### Screening crystals that contain silicon by maximum zone-centre phonon frequency without LO shift

The question was which of 15 crystals that contain silicon has a maximum zone-centre phonon frequency without LO shift of 290.2 cm⁻¹, within 20.0 cm⁻¹. I calculated the maximum zone-centre phonon frequency without LO shift one candidate at a time with MACE-MPA-0 in MACE.

From calculations done before, the mean nearest-neighbour distance of each candidate is as follows:

```
candidate  structure  mean nearest-neighbour distance (Å)
HfTaVSi6          P2                                 2.54
WMoSi4        P4/nmm                                 2.61
HfWSi4          Amm2                                 2.52
Y2ZrSiO7          Cm                                 1.87
HfSiC2        P6_3mc                                 1.99
Ta2SiC          Pmm2                                 2.36
ZrNbSiN          R3m                                 2.35
TiSiO4          P321                                 1.71
NiIr3Si4          R3                                 2.43
SiGe2Sn3        P3m1                                 2.62
Mg4SiSnO8       P3m1                                 1.88
TaWSiC          C2/m                                 2.24
TiWMoSi6        Fmm2                                 2.60
Co3PdSiGe       Pmma                                 2.38
HfSiO4          Cmmm                                 1.85
```

Earlier results for crystals that contain silicon show that those with a larger mean nearest-neighbour distance mostly have a lower maximum zone-centre phonon frequency without LO shift, so I used that to guide the choice. TiWMoSi6 came first and gave 386.9 cm⁻¹. Since the result was too high, I moved to a crystal with a larger mean nearest-neighbour distance, SiGe2Sn3 (2.62 Å), and got 302.8 cm⁻¹. This one fits, and the search ended after two runs.